Which of these 10 crystals of space group I4/mmm that contain molybdenum has a Drude plasma energy of 6.088 eV, within 0.200 eV? The Drude plasma energy is calculated for one candidate at a time with PBE in VASP. Here is the volume per atom of each candidate, from earlier calculations.

```
candidate,volume per atom (Å³)
MoSi2,13.589
WMo2,15.930
HfMo2Si2,16.429
MoGe2,15.399
NbMo2,16.497
W2Mo,16.048
TiMo2,15.850
TaMo2,16.516
W4Mo,16.091
Al3Mo2,15.501
```

In earlier results for crystals of space group I4/mmm that contain molybdenum, the Drude plasma energy was mostly higher where the volume per atom was larger. This helps decide which candidate to try.

Candidate one is NbMo2, which gives 7.218 eV. Since the result is too high, we turn to W4Mo, which has a smaller volume per atom (16.091 Å³). It gives 7.365 eV. With W4Mo the result moved further from the target, so the volume per atom is only a rough guide. We continue. Since the result is too high, we turn to Al3Mo2, which has a smaller volume per atom (15.501 Å³). It gives 4.182 eV. Drawing a straight line through the last two results, the target should lie near a volume per atom of 15.854 Å³. The closest remaining candidate is TiMo2 (15.850 Å³), which gave 6.114 eV. Found it after four runs. The search ends.